The aim is to find which of 12 crystals of space group Fm-3m that contain indium has a Young's modulus of 36.8 GPa, within 6.0 GPa. The Young's modulus is calculated with PET-OMat-S in UPET, one candidate at a time.

Values of the mean nearest-neighbour distance for the candidates are known from earlier calculations and are collected below.

```
candidate   mean nearest-neighbour distance (Å)
Cs2InAgBr6                               2.9973
Na3In                                    3.3976
NaIn3                                    3.2660
InW3                                     2.8144
La6In2CN                                 2.8084
MgMn6InC2                                2.1164
Sc6InSnC2                                2.4611
InCu6Sn                                  2.7308
Li3In                                    2.8725
Cs2NaInF6                                2.3693
InPd6Sn                                  2.8555
Mn6GaInC2                                2.0926
```

Earlier results for crystals of space group Fm-3m that contain indium show that those with a larger mean nearest-neighbour distance mostly have a lower Young's modulus. This guides the choice of candidates.

The search begins with Mn6GaInC2, and the calculation gives 171.9 GPa.

The value exceeds the target. The next choice is Cs2InAgBr6, which has a larger mean nearest-neighbour distance of 2.9973 Å, and the calculation gives 22.7 GPa.

A straight line fitted to the previous two results reaches the target at a mean nearest-neighbour distance of about 2.9118 Å. Of those not yet calculated, Li3In (2.8725 Å) comes nearest and yields 35.8 GPa.

Since this result is within the tolerance of the target value, the search among the candidates is complete.